The share of Nb replaced by Hf is sought at which Nb2C (CdI2 type) has a mean nearest-neighbour distance of 2.212 Å, to within 0.003 Å. The mean nearest-neighbour distance is calculated with PET-OMat-S using UPET. Runs can be performed at 0, 33.3, 50, 83.3 and 100 %, and at no other setting.

Run 1 is made at 0 % and gives 2.204 Å.
The first run used the extreme setting at one end of the available range, and its value was already too low. Only settings on one side of it could therefore raise the value, and the next run used 33.3 %, which gave 2.212 Å.
The deviation from the target is within the tolerance. The search therefore ends.